Our target is a formation energy of −1.160 eV/atom, within 0.080 eV/atom, among 13 crystals of space group P2/m that contain oxygen. Candidates are calculated one at a time with PBE in GPAW. The volume per atom of each candidate is known from earlier calculations and is listed below.

```
candidate  volume per atom (Å³)
IrRu2WO8                  10.95
Si3GeO8                    8.53
Cd4SiSnO8                 12.23
Cu7AgO4                   14.06
HfV3O8                    10.81
VAlCu4O8                  10.38
Cu4SiSnO8                 10.69
VZn4AlO8                  10.52
TlCu7O4                   15.09
Mg3ZnCdO5                 10.54
Cu7AuO4                   14.07
Si3SnO8                    9.14
Ta2NbWO8                  11.81
```

For crystals of space group P2/m that contain oxygen, earlier results indicate that the formation energy is mostly higher where the volume per atom is larger. We rely on this when choosing candidates. First in line is Si3GeO8. Its formation energy is −2.276 eV/atom. To bring the result up, we pick a crystal with a larger volume per atom, namely IrRu2WO8 (10.95 Å³), and obtain −1.203 eV/atom. The result falls within the tolerance, so this is the crystal the search was after.